I want to know at which biaxial strain in the (001) plane the elastic constant C11 of Mg3ZnO4 (P4/mmm) reaches 323.39 GPa, within 4.00 GPa. I answer this with PBEsol calculations in Quantum ESPRESSO 7.5. The available runs cover -2.4, -1.6, -0.8 and 0 % and nothing in between.

At −2.4 % the result is 393.12 GPa. My first run used a setting at one end of the available range, and the value came out too high. That left only the settings on one side. I ran −1.6 % next, and it gave 368.07 GPa.

The linear estimate from the last two points is −0.17 %. I take 0 % as the nearest available setting. It gives 321.40 GPa. With 321.40 GPa at 0 %, the target is met after three runs.